A target density of 5.45 g/cm³ for Ti3TaAl8 (Cm), within 0.05 g/cm³, is approached by varying the share of Ti replaced by Nb, with each run computed using PBEsol in CP2K. The accessible settings were limited to 0, 33.3, 66.7 and 100 %, and no intermediate values were considered.

An initial run at 0 % yields 4.74 g/cm³. The value from the first run at an extreme setting was found to be too low, which left settings on one side only. 33.3 % was taken next and gave 5.10 g/cm³. A straight line through the last two runs reaches the target at about 66 %. The nearest available setting, 66.7 %, gives 5.45 g/cm³. The tolerance is therefore satisfied, and the search was completed after three runs.

The following table gives all runs described above, in the sequence in which they were carried out.

```
share replaced (%)	density (g/cm³)
0	4.74
33.3	5.10
66.7	5.45
```